The question here is at which biaxial strain in the (0001) plane the volume per atom of MgPb2Se3 (P-3m1) reaches 27.27 Å³, within 0.07 Å³. I answered it with PET-OMat-S calculations in UPET. I should say that runs are possible at -2.4, -1.2, 0, +1.2 and +2.4 % and at nothing in between.

The first setting tried was 0 %, and it gave 26.89 Å³. Up to now the value is too low. It is known that stretching a crystal usually gives it more volume. Following that, the search moves on to +2.4 %, where the result is 27.58 Å³. Going by a straight line through the last two points, the target should be reached near +1.3 %. The nearest available setting, +1.2 %, gave 27.24 Å³. This result is close enough to 27.27 Å³, so no further runs are needed. The search took three runs in total.